### Search for a target minimum optical phonon frequency among crystals of space group P3m1 that contain lead

Calculations with PET-OMat-S in UPET, carried out for one candidate at a time, are used to find which of 12 crystals of space group P3m1 that contain lead has a minimum optical phonon frequency of 26 cm⁻¹ within 1 cm⁻¹.

From earlier calculations, the candidates have the following values of bulk modulus.

```
candidate   bulk modulus (GPa)
MgSnPbS3                    58
Ge7Pb                       48
Pb4TeSeS2                   30
Si3Ge5Pb3C                  52
Ge3Pb2C3                    78
VSnPbC                      63
Si5Ge5Pb2                   56
NbSnPbC                     59
TaSnPbC                     61
MgPb2Se2S                   50
Si5PbC6                    173
Si3Pb2C5                   141
```

The choice of candidates rests on a trend seen in earlier results for crystals of space group P3m1 that contain lead, where a higher bulk modulus mostly comes with a higher minimum optical phonon frequency.

Calculated first, Si3Ge5Pb3C has a minimum optical phonon frequency of 23 cm⁻¹. The value lies below the target. The search therefore moves to TaSnPbC, with a higher bulk modulus of 61 GPa, and obtains 30 cm⁻¹. Joining the two latest results by a straight line gives a bulk modulus of roughly 56 GPa for the target. Among those left, Si5Ge5Pb2 (56 GPa) is nearest, and its result is 26 cm⁻¹. With its result inside the tolerance, this crystal is the one sought, and no further candidates are examined.